Using PET-MAD-S 1.6 in UPET, the substitution energy was computed candidate by candidate to find, among 11 point defects in crystals that contain nitrogen, one at 6.50 eV within 0.30 eV. Values of the change in volume per atom from earlier calculations were available for all candidates and are given below.

```
candidate,crystal structure,defect,change in volume (%)
ZrHfN2,P-3m1,"V-doped, cell of 32 atoms",-1.46
Cs2LiIrC6N6,Fm-3m,"K-doped, cell of 32 atoms",-0.68
Zr2CN,P4/mmm,"Sc-doped, cell of 32 atoms",-0.40
Hf8N5,P-4m2,"P-doped, cell of 26 atoms",3.76
HfTiCN,R3m,"Pb-doped, cell of 28 atoms",2.71
TaNb2CN2,P3m1,"W-doped, cell of 24 atoms",-0.64
TaNb2N3,P-6m2,"Bi-doped, +1.5% biaxial strain in the (0001) plane, cell of 24 atoms",2.10
Zr2TaNb5N5,Pmm2,"Sb-doped, cell of 26 atoms",1.48
TaMoCN,R3m,"F-doped, cell of 28 atoms",1.49
HfTi2N3,I4/mmm,"Pb-doped, cell of 30 atoms",3.31
Hf2TaNbN4,P3m1,"Sb-doped, cell of 32 atoms",2.35
```

The selection relied on a trend observed earlier for point defects in crystals that contain nitrogen: where the change in volume per atom was larger, the substitution energy was mostly higher as well.

The first candidate was Sc-doped Zr2CN, with a calculated substitution energy of -0.25 eV. The value lay below the target, and the search moved to a larger change in volume per atom. The candidate Pb-doped HfTi2N3, with a change in volume per atom of 3.31 %, gave 7.89 eV. A linear estimate from the last two results indicated a change in volume per atom of about 2.68 %. The nearest remaining candidate, Pb-doped HfTiCN (2.71 %), yielded 7.80 eV. Since the value exceeded the target, the next candidate was chosen with a smaller change in volume per atom. The calculation for Bi-doped TaNb2N3 (2.10 %) yielded 6.38 eV. This crystal was accordingly the one sought, and no further candidates were examined after four runs.